In this example we ask which of 13 crystals of four elements has a volume per atom of 25.905 Å³, within 0.700 Å³. The volume per atom is calculated for one candidate at a time, using PBEsol in VASP 6.6.1.

Before we begin, we collect the known values of mean atomic mass for all candidates in a table.

| candidate | structure | mean atomic mass (u) |
|---|---|---|
| GaB3As2N2 | Amm2 | 35.0 |
| BaZrS2F2 | P4mm | 55.1 |
| Na2Mg2SbAs | Pmma | 48.5 |
| Al2CuAgS4 | I-4 | 44.2 |
| TiV3Co4Si4 | Pm | 45.7 |
| Rb2ZnCoCl6 | P-3m1 | 50.8 |
| Al4GaInN6 | P3m1 | 31.4 |
| Y6Tl2SiC | Fm-3m | 98.2 |
| NiRuSiGe | P4mm | 65.1 |
| BaSrSbCl | P4/mmm | 95.5 |
| MgZn3Ge4Te12 | Pm | 102.1 |
| LaTaGe2O8 | I-4m2 | 49.4 |
| CsHgAs3O6 | R3 | 59.5 |

It helps to know a trend seen in earlier results for crystals of four elements: a higher mean atomic mass usually comes with a larger volume per atom. We rely on this trend when picking candidates.

For the first run we choose GaB3As2N2, and obtain 11.242 Å³.

The result lies below the target. We therefore turn to NiRuSiGe, which has a higher mean atomic mass of 65.1 u, and obtain 12.397 Å³.

This is too low, so we next choose a crystal with a higher mean atomic mass: MgZn3Ge4Te12, whose mean atomic mass is 102.1 u. It gives 28.044 Å³.

Assuming a straight line through the two most recent points, the target should correspond to a mean atomic mass of about 97.0 u. We therefore calculate Y6Tl2SiC, whose mean atomic mass of 98.2 u is closest, and obtain 26.193 Å³.

Since the value lies within the tolerance, this is the crystal we set out to find. In total the search required four runs.